Target bulk modulus in crystals of space group R3m that contain phosphorus

Which of 14 crystals of space group R3m that contain phosphorus has a bulk modulus of 96.6 GPa, within 3.0 GPa? We calculate the bulk modulus for one candidate at a time with PET-OMat-S+D3(BJ) in UPET 0.3.1. The table lists the volume per atom of each candidate from earlier calculations.

```
candidate   volume per atom (Å³)
Al2Ga2InP5                21.219
Zn2PBr                    23.323
AlGa4As3P2                21.785
Mg2PI                     28.936
BiPTe2Se                  27.236
Al4GaAs4P                 22.263
Cd2PI                     31.198
Ga4In3P7                  22.455
Al2Ga2BP5                 18.439
Ga3In2P5                  22.301
B4AsP3                    11.942
Al4AsP3                   20.851
Mg2PCl                    24.164
AlGa4P5                   20.186
```

For crystals of space group R3m that contain phosphorus, earlier results link the two properties. Those with a larger volume per atom mostly have a lower bulk modulus. The next candidate is chosen on this basis.

First we calculate AlGa4P5. The bulk modulus is 83.3 GPa. This falls short. The next candidate, Al2Ga2BP5, has a smaller volume per atom of 18.439 Å³. Its result is 95.1 GPa. This crystal meets the target of 96.6 GPa. The search ends here.